We have 11 crystals of four elements and want the one whose minimum direct gap is 0.5 eV, give or take 0.1 eV. Using mBJ in VASP, we compute the minimum direct gap candidate by candidate. The crystal structures had been relaxed beforehand, using PBEsol. Each candidate's mean atomic mass is known in advance, and the table lists it.

| candidate | mean atomic mass (u) |
|---|---|
| CaMgFeH6 (F-43m) | 14.03 |
| Sc2AlGaO6 (P-6m2) | 28.26 |
| VInCd2O6 (C2/m) | 48.66 |
| HfTiSi2O8 (I-4m2) | 34.21 |
| KV2HO6 (R3) | 23.80 |
| Al3InAs3P (Pm) | 56.44 |
| GaInCu2O4 (C2/m) | 46.95 |
| Ga4SbAs2P (P-42m) | 72.68 |
| CsRbSn2I6 (P4/mmm) | 121.72 |
| YAl2InN4 (I-4) | 39.21 |
| Sc2GaIn2N5 (Imm2) | 45.93 |

We can use a trend from earlier results. For crystals of four elements, the minimum direct gap is mostly smaller where the mean atomic mass is higher.

1. We begin with YAl2InN4, which gives 3.4 eV.
2. Above the target, so we choose CsRbSn2I6, whose mean atomic mass of 121.72 u is higher, and obtain 0.5 eV.

That matches 0.5 eV within the tolerance, so this crystal is our answer.